**A crystal with a target bulk modulus from a set of crystals that contain hafnium**

Target: a bulk modulus of 104.6 GPa, within 6.0 GPa, among 11 crystals that contain hafnium. Each candidate is calculated in turn with SevenNet-0+D3(BJ) in SevenNet. The table lists the formation energy of the candidates, taken from earlier calculations.

| candidate | formation energy (eV/atom) |
|---|---|
| HfPdGe (half-Heusler) | -0.72 |
| Mg2HfGeO6 (R3) | -2.75 |
| Ba4Zr2HfPbO12 (I4/mmm) | -3.01 |
| HfSiSn2O8 (C2/m) | -2.42 |
| ZrHfGe2O8 (I-4m2) | -2.64 |
| ZrHfGe2O8 (I-4) | -2.68 |
| Zr2HfSiO8 (C2/m) | -3.18 |
| ZrHf3Se8 (P-42m) | -1.20 |
| HfSn3SeS7 (Pm) | -0.80 |
| HfSiN2O (Cc) | -1.93 |
| HfPtSe4 (P2/m) | -0.81 |

Among crystals that contain hafnium, a higher formation energy has mostly gone with a lower bulk modulus in earlier results. The search uses this as a guide.

We start with HfSiSn2O8, which gives 207.9 GPa.

The value is above the target. A candidate with a higher formation energy, HfPtSe4 at -0.81 eV/atom, gives 52.2 GPa.

By a straight line through the two latest results, the target lies near a formation energy of -1.35 eV/atom. ZrHf3Se8, at -1.20 eV/atom, is nearest and gives 105.6 GPa.

This crystal satisfies the target within tolerance and is the one sought.